Goal: find, among 11 crystals of space group P3m1, a crystal whose transverse speed of sound is 2.173 km/s give or take 0.100 km/s. Method: PET-OMat-S, code: UPET, one crystal per run.

For every candidate we already know the mean atomic mass. It is listed below.

| candidate | mean atomic mass (u) |
|---|---|
| AlIn2As3 | 80.2 |
| Hg6Te3Se2S | 148.0 |
| TiMoSi | 57.3 |
| HfWC | 124.8 |
| Co2IN | 64.7 |
| Cd6Te3Se2S | 103.9 |
| Mg2HgAs2 | 79.8 |
| Zr3Hf2NbN6 | 67.3 |
| Si3PbC4 | 42.4 |
| Zn6Te3Se2S | 80.4 |
| Ti4WCN4 | 44.3 |

For crystals of space group P3m1, earlier results show a transverse speed of sound that is mostly lower where the mean atomic mass is higher. We let this guide which candidate to try. For Si3PbC4, the first candidate, the transverse speed of sound is 4.633 km/s. Too high. The next candidate is Cd6Te3Se2S, with a higher mean atomic mass of 103.9 u, and it gives 1.628 km/s. A linear estimate from the last two results points to a mean atomic mass of about 92.7 u. The closest remaining candidate is Zn6Te3Se2S, at 80.4 u. It gives 2.142 km/s. The result lies within the tolerance, so this crystal is the one we wanted.